I used PBE in VASP to find which of 11 crystals that contain selenium reaches a maximum atomic spin moment of 3.04 μB. The tolerance was 0.10 μB, and each run covered one candidate. The mean nearest-neighbour distance of every candidate is already known from earlier calculations. I have listed them below.

```
candidate	mean nearest-neighbour distance (Å)
Mn2Cd2Te3Se (P3m1)	2.8919
CrSe (NiAs type)	2.6600
MgMnSe2 (P-3m1)	2.7376
MnGe4Te3Se2 (I4mm)	2.7912
MnZnSe2 (P3m1)	2.5143
Nd2SeO2 (P-3m1)	2.4785
MnHg5Te4Se2 (Cm)	2.7092
Cd3CoSe3S (Amm2)	2.5245
CoSe (NiAs type)	2.4626
CaVSeO2 (Amm2)	2.1307
BaV2PbSe6 (P-6m2)	2.7020
```

I went by a trend seen in earlier results for crystals that contain selenium. Those with a larger mean nearest-neighbour distance mostly have a larger maximum atomic spin moment.

1. The first candidate is MgMnSe2. Its maximum atomic spin moment comes out as 4.32 μB.
2. The result is above the target. I moved to a crystal with a smaller mean nearest-neighbour distance, Cd3CoSe3S with 2.5245 Å. It comes out at 2.34 μB.
3. The last two results, on a straight line, reach the target at a mean nearest-neighbour distance near 2.5998 Å. Among the candidates left, CrSe is nearest with 2.6600 Å. It comes out at 3.56 μB.

I stopped the search after three runs without a match. We were aiming for 3.04 μB. The results and the search rule put the wanted mean nearest-neighbour distance between 2.5245 Å and 2.6600 Å. No candidate left untried has a mean nearest-neighbour distance in that window. The closest was CrSe, with 3.56 μB.